The question was which of 13 crystals that contain gallium had a band gap of 0.267 eV, within 0.060 eV. I calculated the band gap for one candidate at a time with PBE in GPAW 26.7.0 with local orbitals. The geometries came from an earlier relaxation with PBEsol.

Each candidate's mean atomic mass was known in advance and is given here.

```
candidate    structure  mean atomic mass (u)
Al3Ga4InAs8        R3m                    67
GaInSb2          P-4m2                   107
GaInBP3           P3m1                    48
Ga4AsP3           Amm2                    56
AlGa2InAs4          Pm                    73
GaAlP2            P2/m                    40
Al2GaAsP2         Imm2                    43
Ga4AsP3          P-4m2                    56
Al2Ga2AsP3        Amm2                    45
AlGaIn2S6           R3                    52
Ga2Sb2P3Cl3       Pmm2                    58
GaIn3Sb3As        Aem2                   107
Al2GaP3           P3m1                    36
```

For crystals that contain gallium, a higher mean atomic mass had mostly gone with a smaller band gap in earlier results. I chose candidates with that in mind.

My first pick was Al3Ga4InAs8, with a result of 0.623 eV.

That was too high, so I took a crystal with a higher mean atomic mass next: AlGa2InAs4, with a mean atomic mass of 73 u. It gave 0.272 eV.

With 0.272 eV, AlGa2InAs4 met the target, and I stopped there after two runs.